**Finding the share of Ga replaced by Ge at which AlGa3O6 (R3) reaches a target lattice parameter a**

The question: at which share of Ga replaced by Ge does the lattice parameter a of AlGa3O6 (R3) reach 4.9508 Å, within 0.0020 Å? We answer it with r2SCAN calculations in the unnamed plane-wave code. The setting is limited to a fixed set. It can take 0, 4.76, 8.33 and 16.67 %, and nothing in between.

Starting at 16.67 % gives 4.9609 Å. The first run used the setting at one end of the range, and its value came out too high. Only settings on one side remain, so 4.76 % is next. It gives 4.9433 Å.

A straight line through the last two runs reaches the target at about 9.8 %. The nearest available setting is 8.33 %. It gives 4.9499 Å. The tolerance is met, and no further run is needed.